At what pressure does the density of Pb6TeSe2S3 (P4/mmm) reach 8.092 g/cm³, within 0.020 g/cm³? Calculations with PET-OMAD-S in UPET 0.3.1 are used to answer this. The available settings are limited to 0, 0.5, 1 and 2 GPa.

The search begins at 0 GPa, with a result of 8.002 g/cm³.

The value so far is too low. Since pressure raises the density, the next setting is 0.5 GPa, which gives 8.082 g/cm³. The result lies within the tolerance, so the search stops here.